## Finding a target bulk modulus among crystals of space group Pmm2

Which of these 9 crystals of space group Pmm2 has a bulk modulus of 41 GPa, within 3 GPa? To find out, we calculate the bulk modulus candidate by candidate, with PBEsol in VASP 6.6.1. The following table gives the volume per atom for each candidate, as obtained in earlier calculations.

```
candidate   volume per atom (Å³)
Ga4As3P                     22.0
SrTi2PbO6                   12.1
AlCuSeS                     19.6
GaCuSeS                     19.8
Al3BSb2As2                  23.3
ScCuTeO                     17.7
In3BAs2P2                   22.5
CaCdAsI                     37.3
Co2NiRh                     11.4
```

To choose among the candidates, we use a trend seen in earlier results for crystals of space group Pmm2: those with a larger volume per atom mostly show a lower bulk modulus.

The first candidate is Co2NiRh, and its bulk modulus comes out as 239 GPa. This is too high, so we turn to a crystal with a larger volume per atom: CaCdAsI, whose volume per atom is 37.3 Å³. It gives 24 GPa. The result is below the target. We therefore choose a candidate with a smaller volume per atom, namely Al3BSb2As2 at 23.3 Å³, and obtain 70 GPa. At this point the search has found no crystal that fits. The wanted volume per atom should lie between 23.3 Å³ and 37.3 Å³, as the results and the guiding rule indicate, and no candidate left to try lies in that range. Across three runs, the closest value was 24 GPa, for CaCdAsI.